# Picking out one of the films with (100) faces with a given ionisation energy

Which of these 12 films with (100) faces has an ionisation energy of 6.05 eV, give or take 0.10 eV? We go through them one by one, computing the ionisation energy with PBE in VASP 6.6.1. To start with, this is the band gap of each candidate from earlier calculations:

| candidate | crystal structure | film | band gap (eV) |
|---|---|---|---|
| CuBiSeO(100) | P4/nmm | 7.9 Å | 0.5 |
| Si2Ge3Sn(100) | I-4m2 | 6.1 Å, H-capped | 1.0 |
| PbSbClO2(100) | Cmcm | 11.4 Å | 1.8 |
| Ga2InN3(100) | Cmc2_1 | 10.0 Å | 1.2 |
| CsNa2BO3(100) | – | 9 Å, O at the surface | 1.6 |
| AlIn2As3(100) | I-4m2 | 8.5 Å | 1.0 |
| NaTaO3(100) | Cmcm | 7.2 Å | 3.9 |
| ScAlN2(100) | C2/m | 13.1 Å | 1.1 |
| HfO2(100) | P4_2/mnm | 12.1 Å | 4.0 |
| Al4GaP5(100) | I-4 | 8.7 Å | 0.7 |
| SiO2(100) | – | 8 Å, O at the surface | 4.6 |
| Zn2CdO3(100) | C2 | 10.2 Å | 0.7 |

Among earlier results for films with (100) faces, those with a larger band gap mostly have a higher ionisation energy, so that is what guides the choice here. First up is HfO2(100), which gives 7.70 eV. The value lies above the target. A crystal with a smaller band gap should help, so PbSbClO2(100) (1.8 eV) is next, giving 6.10 eV. That matches the target of 6.05 eV, so this is the crystal the search was after.